Among 14 films with (010) faces, we seek one whose ionisation energy is 6.19 eV, to within 0.10 eV. Runs in Quantum ESPRESSO with PBE give the ionisation energy candidate by candidate. Earlier calculations supply the mean nearest-neighbour distances listed here for all candidates.

| candidate | crystal structure | film | mean nearest-neighbour distance (Å) |
|---|---|---|---|
| TaNbO5(010) | Cm | 7.7 Å | 1.868 |
| MgV2O6(010) | C2/m | 5.2 Å | 1.735 |
| LaTaO4(010) | Cmc2_1 | 15.0 Å | 2.035 |
| Ge2TeS(010) | Cm | 10.1 Å | 2.528 |
| SnSiO4(010) | Cmmm | 6.5 Å | 1.862 |
| Li2TaNbO6(010) | Amm2 | 13.3 Å | 1.898 |
| AlIn2As2P(010) | Cm | 4.2 Å | 2.441 |
| Sn2Pb3S5(010) | C2/m | 8.4 Å | 2.694 |
| GePbO4(010) | Cmmm | 10.3 Å | 1.982 |
| TaTlS3(010) | Pnma | 5.3 Å | 2.392 |
| TaVO5(010) | P2_1/m | 9.4 Å | 1.790 |
| Ga3In2P5(010) | Cm | 4.0 Å | 2.356 |
| Ba3Cd2As4(010) | C2/m | 4.7 Å | 2.801 |
| Ta2AsP(010) | Imm2 | 3.4 Å | 2.462 |

In films with (010) faces, a larger mean nearest-neighbour distance usually comes with a lower ionisation energy, according to earlier results. The search relies on this. The search begins with Ba3Cd2As4(010), whose ionisation energy is 2.83 eV. That is too low, so the next candidate has a smaller mean nearest-neighbour distance: Li2TaNbO6(010), at 1.898 Å. It gives 7.62 eV. Since the value is too high, we choose Ga3In2P5(010), whose mean nearest-neighbour distance is larger at 2.356 Å. Its result is 5.51 eV. Since the value is too low, we choose LaTaO4(010), whose mean nearest-neighbour distance is smaller at 2.035 Å. Its result is 6.14 eV. The result matches the target of 6.19 eV within the tolerance. This is the crystal the search looks for.